Calculations with PBE in Quantum ESPRESSO 7.5 locate the biaxial strain in the (010) plane at which the strain normal to the plane of YNbO4 (P2/c) comes to 1.5 %, accepting a deviation of 0.2 %. We compute this quantity only at -1.5, -0.75, +0.75 and +1.5 %.

The first run, at -0.75 %, gives 0.8 %.

So far the value is too low. The known trend that a crystal that is stretched in a plane usually gets thinner across it points toward -1.5 %, and the run there produces 1.6 %.

With this value inside the tolerance around the target of 1.5 %, the search concludes.